For RhSn (P2_13), the strain along [110] under uniaxial stress is changed until the uniaxial stress is -0.65 GPa, within 0.10 GPa. All runs are done with PBEsol in CP2K. Only the values -1, -0.5, +0.5 and +1 % can be sampled in the calculations.

We start at +0.5 %. The result is 0.65 GPa. The value so far is too high. We know that more stretching needs more tensile stress. The next run therefore used -1 %. It gave -1.36 GPa. A straight line through the last two runs reaches the target at about -0.47 %. The nearest available setting is -0.5 %, which gives -0.67 GPa. The result is within the tolerance, so the search stops. In total we made three runs.